This workflow looks for the share of In replaced by Ga that brings the lattice parameter c of ScInN2 (C2) to 5.6266 Å, allowing a deviation of 0.0100 Å, and answers the question with PET-OMat-S+D3(BJ) calculations in UPET 0.3.1. Calculations are limited to a fixed set of settings, namely 0, 33.3, 66.7 and 100 %.

The first run, at 66.7 %, gives 5.4885 Å. As the result is too low and the direction of change is not yet known, the workflow tries 0 % next and obtains 5.6200 Å. With this, the target of 5.6266 Å is met within the tolerance, and no further runs are needed.